Using HSE06 in VASP, we look for the thickness of a film with (11-20) faces at which Cd4Te2SeS (R3m) has a band gap of 2.315 eV, give or take 0.040 eV. We took structures that had already been relaxed with r2SCAN. The workflow supports runs at 4.4, 6.6, 8.8 and 11 Å and at no other settings.

The starting point is 11 Å, with a result of 1.982 eV.

A first run at the outermost setting gave a value that was too low. The only way to go from there is toward the other end, so we tried 8.8 Å next and got 2.182 eV.

We are getting closer but have not reached the target yet, so we continue to 6.6 Å, which gives 2.306 eV.

That is inside the tolerance for a target of 2.315 eV, so we stop after three runs.